A crystal with a band gap of 1.635 eV, within 0.070 eV, is sought among 10 crystals of space group Pmm2 that contain nitrogen. One candidate at a time is calculated with HSE06@PBE in GPAW 26.7.0. All crystal structures had previously been relaxed using r2SCAN+D3(BJ).

Below, each candidate is listed with its known mean atomic mass.

| candidate | mean atomic mass (u) |
|---|---|
| AlB3PN3 | 16.6 |
| Al4B4PN7 | 17.5 |
| GaB3PN3 | 21.9 |
| GaB3AsN3 | 27.4 |
| InB3PN3 | 27.5 |
| Al4B4AsN7 | 20.3 |
| AlB3AsN3 | 22.0 |
| InB3AsN3 | 33.0 |
| AlBN2 | 16.5 |
| AlGa2BN4 | 29.2 |

The choice of candidates is guided by earlier results for crystals of space group Pmm2 that contain nitrogen. In these, the band gap is mostly smaller when the mean atomic mass is higher.

1. Starting with AlB3PN3, the result is 2.460 eV.
2. Too high a result calls for a higher mean atomic mass. The candidate AlB3AsN3, at 22.0 u, gives 1.764 eV.
3. The value lies above the target. The next choice is GaB3AsN3, with a higher mean atomic mass of 27.4 u. It gives 1.766 eV.
4. The value for GaB3AsN3 went the wrong way. This shows that the mean atomic mass is not the only factor. Since the value is too high, AlGa2BN4 is taken next for its higher mean atomic mass of 29.2 u. The result is 3.442 eV.
5. Contrary to the expected trend, AlGa2BN4 lies further from the target. The mean atomic mass alone does not decide the outcome. Since the value is too high, InB3AsN3 is taken next for its higher mean atomic mass of 33.0 u. The result is 1.623 eV.

This crystal meets the target within the tolerance. The search is complete.